## Searching sulfur-doped crystals that contain nitrogen for a given maximum gap near the Fermi level

Which of these 12 sulfur-doped crystals that contain nitrogen has a maximum gap near the Fermi level of 0.841 eV, within 0.100 eV? Each candidate is calculated in turn, with PBEsol in the unnamed code. The table lists the distance to the site's neighbours of each candidate. The values come from earlier calculations.

| candidate | crystal structure | defect | mean distance to neighbours (Å) |
|---|---|---|---|
| NaLiAsPN4 | I-4 | S-doped, cell of 32 atoms | 2.158 |
| AlN | zinc blende | S-doped, cell of 54 atoms | 2.206 |
| Ge3N4 | Fd-3m | S-doped, cell of 28 atoms | 2.316 |
| MgGeN2 | Pna2_1 | S-doped, cell of 32 atoms | 2.359 |
| Sc5InN6 | C2/m | S-doped, cell of 24 atoms | 2.430 |
| Sc3Ga2InN6 | P3m1 | S-doped, cell of 48 atoms | 2.379 |
| TiSi2Ge3N8 | Pm | S-doped, cell of 42 atoms | 2.215 |
| Al2GaIn3N6 | Cm | S-doped, cell of 48 atoms | 2.367 |
| SiGe5N8 | Pm | S-doped, cell of 28 atoms | 2.239 |
| Sc2InN3 | P-3m1 | S-doped, cell of 24 atoms | 2.418 |
| BN | – | S-doped, sheet, cell of 32 atoms | 1.896 |
| LiH3C3N3ClO3 | R3m | S-doped, cell of 56 atoms | 2.054 |

Among sulfur-doped crystals that contain nitrogen, earlier results link the two properties. When the distance to the site's neighbours is larger, the maximum gap near the Fermi level is mostly smaller. The choice follows this. The search begins with S-doped AlN, whose maximum gap near the Fermi level is 3.036 eV. Too high. Next comes a crystal with a larger distance to the site's neighbours, S-doped Sc5InN6 (2.430 Å). Result: 0.573 eV. Linear estimate from the last two results: a distance to the site's neighbours of about 2.406 Å. The nearest remaining candidate is S-doped Sc2InN3 (2.418 Å). Result: 0.815 eV. The tolerance is met, so this is the crystal we wanted.